Density among crystals of space group P-43m

Which of 14 crystals of space group P-43m has a density of 3.951 g/cm³, within 0.200 g/cm³? Candidates are calculated one by one with HSE06 in the unnamed code.

The table lists the known mean atomic mass of each candidate.

```
candidate	mean atomic mass (u)
Zr3TiNi4Ge4	70.57
ScAl3N4	22.74
Mg3HgTe4	97.99
Cu3AsSe4	72.68
Mg3CdSe4	62.65
K5Li3O4	23.36
Hg3PbTe4	164.92
Pt4Si5Ge3	94.89
KLi7O4	12.64
BeCu3S4	40.99
GaIn3N4	58.78
In4BiSb3	129.19
BeCu3Te4	88.76
BeCu3O4	32.96
```

Among crystals of space group P-43m, earlier results link a higher mean atomic mass to a higher density in most cases. The search uses this to pick the next candidate.

Starting point In4BiSb3, result 5.978 g/cm³. Result too high. Next candidate BeCu3Te4, mean atomic mass 88.76 u, lower than before. Result 6.045 g/cm³. The result for BeCu3Te4 moved away from the target, against the rule of thumb. Mean atomic mass is not all that counts. Result too high. Next candidate BeCu3S4, mean atomic mass 40.99 u, lower than before. Result 4.090 g/cm³. BeCu3S4 gives 4.090 g/cm³. Target met after three runs.